### Biaxial strain in the (0001) plane as a handle on the volume per atom of B2SbP (R3m)

We look for the biaxial strain in the (0001) plane that gives B2SbP (R3m) a volume per atom of 15.08 Å³, within 0.03 Å³, using MACE-MPA-0+D3(BJ) calculations in MACE 0.3.16. Keep in mind that calculations are possible at 0, +1, +2 and +3 % only.

Starting at 0 %, the result is 14.71 Å³. So far the result is too low, and it is known that stretching a crystal usually gives it more volume. The search therefore continues with +1 % and obtains 14.90 Å³. Next, a linear estimate from the last two runs gives about +1.9 %, so the run is made at +2 %. It gives 15.10 Å³. Since this is within the tolerance, no further runs are needed. In total the search took three runs.